For MoSi2 (I4/mmm), which isotropic strain brings the pressure to 23.1 GPa, within 2.0 GPa? We calculate it with PBE, using the unnamed plane-wave code. The available runs are at -4.7, -3.12, -0.81 and +0.82 % only.

Starting from −4.7 %, we obtain 40.8 GPa.

So far the result is too high. The physics helps here: compressing the lattice raises the pressure. Following that, we run −3.12 % and obtain 24.1 GPa.

This is close enough to 23.1 GPa, within the tolerance. The search ends after two runs.